### Which biaxial strain in the (0001) plane gives Si3N4 (P31c) the wanted band gap

Search log for Si3N4 (P31c): which biaxial strain in the (0001) plane gives a band gap of 4.98 eV, with a tolerance of 0.03 eV? Each point is a PBEsol calculation in GPAW. Runs can be done at -3, -2, -1 and 0 % only.

Starting point 0 % yields 4.52 eV.

With the starting run at the edge of the range and its value too low, all remaining candidates lie on one side. Result for −2 %: 4.88 eV.

A straight line through the last two runs reaches the target near −2.6 %. The nearest available setting is −3 %, which gives 5.03 eV.

Neither −3 % nor −2 % comes within tolerance of the target, although the two neighbours bracket 4.98 eV. Of the two, −3 % is closer, at 5.03 eV. By linear interpolation the target would sit at about −2.7 %.